# Which of the crystals that contain indium reaches a given band gap

Which of 13 crystals that contain indium has a band gap of 1.211 eV, within 0.060 eV? We calculate the band gap with TPSS in VASP 6.6.1, one candidate after another. The calculations start from crystal structures relaxed with PBE. The table below lists the known mean atomic mass of every candidate.

\begin{tabular}{lrr}
\hline
candidate & structure & mean atomic mass (u) \\
\hline
AlGa2In2Sb5 & Cm & 100 \\
AlGaInAs3 & Imm2 & 73 \\
Al3InB2N6 & P3m1 & 25 \\
GaInP2 & P3m1 & 62 \\
In5Sn & R32 & 115 \\
AlIn5P6 & Immm & 66 \\
Y2InN3 & P-3m1 & 56 \\
AlIn4SbP4 & Cm & 73 \\
AlGa2InP4 & Cm & 51 \\
GaInTeSe & P2/m & 98 \\
GaInSbP & R3m & 84 \\
NbInPb2O6 & Amm2 & 72 \\
In3Ag5O4 & Pm & 79 \\
\hline
\end{tabular}

For crystals that contain indium, earlier results link a higher mean atomic mass to a mostly smaller band gap, and the search relies on this link.

The search starts at AlIn4SbP4, whose band gap is 0.153 eV. This is too low, so we turn to a crystal with a lower mean atomic mass: AlGa2InP4, with 51 u, which gives 1.542 eV. A straight line through the last two results puts the target at a mean atomic mass of about 56 u. Of the remaining candidates, Y2InN3 comes closest, with 56 u, and gives 1.333 eV. This is too high, so we turn to a crystal with a higher mean atomic mass: GaInP2, with 62 u, which gives 0.783 eV. After four runs, the search ends without a match. The results so far and the rule that guides the search place the wanted crystal at a mean atomic mass between 56 u and 62 u, yet none of the untried candidates falls in this range. The closest result is that of Y2InN3, at 1.333 eV.